Using tblite with GFN1-xTB, we look for the biaxial strain in the (0001) plane at which the density of GaInP2 (P3m1) comes to 4.17 g/cm³, to within 0.01 g/cm³. At settings other than -1.5, -0.75, 0, +0.75 and +1.5 %, no runs can be done.

Starting at 0 % yields 4.24 g/cm³. So far the result is too high. Because stretching a crystal usually lowers its density, the search turns to +1.5 %. The run there gives 4.15 g/cm³. Since 0 % and +1.5 % bracket the target, +0.75 % is tried next and yields 4.20 g/cm³. Closest to the target of 4.17 g/cm³ is +1.5 %, at 4.15 g/cm³, but it still lies outside the tolerance, as does the other neighbouring setting. The two settings, +0.75 % and +1.5 %, bracket the target. A straight line between their results meets it at about +1.20 %.